Among 16 crystals of space group P3m1, I look for one with a minimum optical phonon frequency of 46 cm⁻¹, within 5 cm⁻¹, calculating one candidate at a time with PET-MAD-S 1.6 in UPET. The volume per atom of each candidate is known from earlier calculations and appears in the table below.

\begin{tabular}{lr}
\hline
candidate & volume per atom (Å³) \\
\hline
Mg3ZnHg2Te6 & 33.51 \\
Hg3TeSeS & 30.38 \\
Cd3TeSeS & 29.60 \\
GaBP2 & 15.73 \\
SiSn2Pb5 & 37.14 \\
GaIn5SbP5 & 26.14 \\
Ga4SbAs2P & 23.60 \\
Mg2HgTe2S & 30.57 \\
ZnBeSe2 & 19.96 \\
AlIn2SbN2 & 18.49 \\
ZnSiBi2 & 31.10 \\
AlGa2In3Sb6 & 32.04 \\
NbVCN & 9.86 \\
NbVN2 & 11.82 \\
Zn3TeSeS & 23.50 \\
Ga2InB3N6 & 9.22 \\
\hline
\end{tabular}

For crystals of space group P3m1, earlier results show the minimum optical phonon frequency mostly falling as the volume per atom rises. I use this to pick the next candidate. My first calculation is for SiSn2Pb5 and gives 18 cm⁻¹. Since the result lies below the target, I pick AlGa2In3Sb6, whose volume per atom is smaller at 32.04 Å³. It gives 26 cm⁻¹. From the last two results, a straight line gives about 19.29 Å³ for the volume per atom. I take ZnBeSe2 (19.96 Å³), the nearest candidate left, and get 75 cm⁻¹. The linear estimate from the last two results points to a volume per atom of about 27.11 Å³. GaIn5SbP5 is nearest among those left, with 26.14 Å³, and comes out at 29 cm⁻¹. Going by a straight line through the last two results, the target lies near a volume per atom of 23.86 Å³. The closest remaining candidate is Ga4SbAs2P, at 23.60 Å³, which gives 48 cm⁻¹. This lies within the tolerance, so the search ends with this crystal after five runs.